# Finding a crystal with a given transverse speed of sound among crystals that contain antimony

The task is to find, among 11 crystals that contain antimony, one with a transverse speed of sound of 2.11 km/s to within 0.04 km/s. I run PET-OMAD-S in UPET 0.3.1 for one candidate after another. For every candidate, the mean atomic mass is known in advance and given below.

```json
[
  {"candidate": "Ga4SbAs2P (Cm)", "mean atomic mass (u)": 72.7},
  {"candidate": "GaIn3Sb2AsP (Pmm2)", "mean atomic mass (u)": 95.4},
  {"candidate": "In5Sb2P3 (Imm2)", "mean atomic mass (u)": 91.1},
  {"candidate": "Sb4Te3Se3 (C2/m)", "mean atomic mass (u)": 110.7},
  {"candidate": "Cu3SbTe4 (P-43m)", "mean atomic mass (u)": 102.8},
  {"candidate": "AlGaSbAs (R3m)", "mean atomic mass (u)": 73.3},
  {"candidate": "InAlSb2 (P-4m2)", "mean atomic mass (u)": 96.3},
  {"candidate": "AlIn2Sb3 (P3m1)", "mean atomic mass (u)": 103.7},
  {"candidate": "AlInB4Sb6 (Cm)", "mean atomic mass (u)": 76.3},
  {"candidate": "B4SbAs3 (P-43m)", "mean atomic mass (u)": 48.7},
  {"candidate": "In2SbAs (R3m)", "mean atomic mass (u)": 106.6}
]
```

The choice follows what earlier results show for crystals that contain antimony, namely that the transverse speed of sound tends to fall as the mean atomic mass rises.

I start with B4SbAs3, which gives 4.15 km/s. That is too high, so I take a crystal with a higher mean atomic mass next: Cu3SbTe4, whose mean atomic mass is 102.8 u. It gives 1.40 km/s. Drawing a straight line through the last two points, I expect the target near a mean atomic mass of 88.8 u. I take In5Sb2P3, at 91.1 u the nearest one left, and get 2.14 km/s. This crystal meets the target, and I end the search.